**Search for a chosen effective electron mass among crystals of space group I-42d**

Which of 12 crystals of space group I-42d has an effective electron mass of 0.187 mₑ, within 0.020 mₑ? The effective electron mass is calculated for one candidate at a time, with GLLB-SC in GPAW. Before the calculations, all structures were relaxed with PBEsol. Earlier calculations provide the band gap of all candidates. They are collected in the table below.

\begin{tabular}{lr}
\hline
candidate & band gap (eV) \\
\hline
CO2 & 11.83 \\
LiInTe2 & 2.62 \\
AlInAs2 & 1.66 \\
ZnSiP2 & 2.20 \\
ZnSnP2 & 1.67 \\
LiGaTe2 & 2.76 \\
LiAlTe2 & 3.95 \\
SiTe2 & 1.56 \\
AgGaS2 & 2.23 \\
CdGeP2 & 1.65 \\
GeSn2N4 & 1.68 \\
CuBS2 & 3.05 \\
\hline
\end{tabular}

In crystals of space group I-42d, the band gap and the effective electron mass mostly rise together, as earlier results show. Those with a larger band gap thus tend to have a larger effective electron mass. This guided the search.

AlInAs2 is calculated first. Its effective electron mass comes out as 0.085 mₑ.

The result is below the target. So the next candidate has a larger band gap: LiInTe2, at 2.62 eV. It gives 0.250 mₑ.

By a linear estimate, the target lies at a band gap of about 2.25 eV. The nearest candidate left is AgGaS2 (2.23 eV). It gives 0.179 mₑ.

The crystal meets the condition. The search took three runs.